### Searching films that contain tin for a wanted surface energy

Among 10 films that contain tin, which one reaches a surface energy of 0.86 J/m², to within 0.03 J/m²? Candidates are calculated one by one with PBEsol in VASP 6.6.1. Earlier calculations already give the mean nearest-neighbour distance for every candidate. These values are collected in the following table.

| candidate | crystal structure | film | mean nearest-neighbour distance (Å) |
|---|---|---|---|
| Ni3Sn(0001) | P6_3/mmc | 8.4 Å | 2.5107 |
| HgSnN2(11-20) | R3m | 7.1 Å | 2.0499 |
| SnSb(110) | rock salt | 12.9 Å | 2.9412 |
| CuAgSn(001) | I4/mmm | 6.3 Å | 2.6846 |
| Ag3Sn(100) | Pmmn | 7.1 Å | 2.9102 |
| Ag2PdSn(11-20) | P3m1 | 9.2 Å | 2.6843 |
| Ni2AuSn(001) | Cmcm | 6.5 Å | 2.5825 |
| TaSnS2(11-20) | P6_3/mmc | 8.2 Å | 2.5010 |
| BaSnS2(010) | P2_1/c | 12.0 Å | 2.6838 |
| CuAg3Sn2(010) | Immm | 4.2 Å | 2.6312 |

For films that contain tin, those whose mean nearest-neighbour distance is larger have mostly had a surface energy that is lower, according to earlier results. That guides which candidate comes next. Starting with Ni3Sn(0001), the surface energy is 1.66 J/m². Since the value is too high, a larger mean nearest-neighbour distance is needed. SnSb(110) has 2.9412 Å and gives 0.47 J/m². Below target. The next choice is Ag2PdSn(11-20), with a smaller mean nearest-neighbour distance of 2.6843 Å, giving 0.77 J/m². A straight line through the last two results puts the target at a mean nearest-neighbour distance of about 2.6072 Å. Of those left, CuAg3Sn2(010) comes nearest (2.6312 Å). It gives 0.84 J/m². The target is met by CuAg3Sn2(010), with 0.84 J/m², after four runs in all.